At what pressure does the lattice parameter c of Zn5CdS6 (P3m1) come to 18.9181 Å, within 0.0060 Å? This is settled by calculations with PET-OMAD-S in UPET. No settings other than 0, 0.5, 1 and 1.5 GPa were accessible to the calculations.

The first run, at 0 GPa, gives 18.9597 Å. It is known that pressure usually shortens the lattice parameters. As the current value is too high, the next run uses 0.5 GPa and gives 18.9215 Å. The search thus ends after two runs, the target of 18.9181 Å being met within the tolerance.